## Choice of a crystal with a prescribed density of states near the Fermi level from films that contain nickel

Which of 9 films that contain nickel comes to a density of states near the Fermi level of 0.60 states/eV per atom, within 0.02 states/eV per atom? Calculations with PBE in CP2K, made one candidate at a time, answer this. Earlier calculations give the mean nearest-neighbour distance for every candidate, as shown below.

| candidate | crystal structure | film | mean nearest-neighbour distance (Å) |
|---|---|---|---|
| CoNi2PtSi4(001) | P2_1/m | 7.7 Å | 2.3252 |
| Ni2Mo(001) | Immm | 15.2 Å | 2.5425 |
| Ni4Si2GeSn(001) | – | 12 Å, Sn at the surface | 2.3368 |
| AlNi(001) | P2_13 | 9.3 Å | 2.4123 |
| AlNi2Cu(101) | – | 8 Å, Al at the surface | 2.4405 |
| BaNi2As2(110) | C2/m | 11.8 Å | 2.5043 |
| NiAs2(010) | Pnnm | 8.6 Å | 2.3507 |
| Al2Ni(001) | Immm | 4.0 Å | 2.6134 |
| HfTiNi2Si4(100) | – | 8 Å, Hf at the surface | 2.4130 |

Earlier results show a tendency among films that contain nickel: a larger mean nearest-neighbour distance mostly goes with a higher density of states near the Fermi level. This served as a guide for the choice.

1. A first calculation for AlNi(001) gave 0.37 states/eV per atom.
2. The value was too low. BaNi2As2(110) has a larger mean nearest-neighbour distance (2.5043 Å) and gave 0.61 states/eV per atom.

Its value matches the target of 0.60 states/eV per atom within the tolerance, so this is the crystal I was looking for.